Finding a prescribed minimum direct gap within crystals of three elements

Which of 9 crystals of three elements has a minimum direct gap of 3.51 eV, to within 0.04 eV? To answer this, the minimum direct gap is calculated for one candidate at a time, with rev-vdW-DF2 in CP2K 2026.2. Previous calculations provide the mean nearest-neighbour distance of each candidate, and the table below gathers them together.

| candidate | structure | mean nearest-neighbour distance (Å) |
|---|---|---|
| Li2PtO2 | Immm | 1.973 |
| Zn3CdTe4 | P-43m | 2.710 |
| Mg3PbSe4 | P-43m | 2.677 |
| K2PtCl6 | Fm-3m | 2.593 |
| SbSI | Pnma | 2.743 |
| WSeS | R3m | 2.465 |
| Si3GeO8 | Cmmm | 1.792 |
| ZrHf3S8 | C2/m | 2.537 |
| GeSnSe2 | R3m | 2.827 |

Since earlier results for crystals of three elements show the minimum direct gap mostly to be smaller when the mean nearest-neighbour distance is larger, the candidates are chosen with this in mind. Starting with K2PtCl6, we obtain a minimum direct gap of 1.52 eV. That is too low, so the next candidate is a crystal with a smaller mean nearest-neighbour distance: Si3GeO8, whose mean nearest-neighbour distance is 1.792 Å. It gives 3.49 eV. The result fits the target, so this is the crystal in question. In all, two runs were made.